So for ZnCdP2S6 (C2), we're looking for the biaxial strain in the (001) plane where the minimum direct gap comes out at 2.552 eV, within 0.020 eV. The runs are PBE+D3(BJ), done in CP2K. The choices are -2, -1, 0, +1 and +2 %. Those are the only settings we can run.

We start at 0 %. That gives 2.377 eV. The value is too low. To see which way it moves, we need a second run. At -2 % it's 2.543 eV. That is inside the tolerance. We end the search after two runs.